Calculations with r2SCAN+rVV10, performed in VASP 6.6.1, are used to find the biaxial strain in the (0001) plane that brings the volume per atom of Al3B3As2N4 (P3m1) to 11.281 Å³ within 0.010 Å³. Runs are possible at -1.5, -1, -0.5 and 0 % only, and no other settings were considered.

The initial run is performed at -1.5 % and gives 10.990 Å³. Because stretching a crystal usually gives it more volume, and the current value is too low, the search was moved to -1 %. There, 11.085 Å³ was obtained.

A linear estimate from the last two runs places the target at about +0.03 %. The calculation is therefore performed at 0 %, the closest available setting, and yields 11.274 Å³. This result meets the target within the tolerance. The search was accordingly concluded, three runs having been made in all.